For HgSe (P3_221), we ask which biaxial strain in the (11-20) plane gives a band gap of 1.16 eV, with a tolerance of 0.01 eV, and answer it with mBEEF runs in VASP 6.6.1. The geometries used here come from earlier relaxations with r2SCAN+D3(BJ). Runs can be performed at -1.5, 0, +1.5 and +3 %, but not at any intermediate setting.

We start at +3 %, which gives 1.28 eV.
A value that is too high at an end setting leaves only one direction open. Moving that way, we try 0 % next and find 1.16 eV.
That result meets the target of 1.16 eV within the tolerance, and we stop after two runs.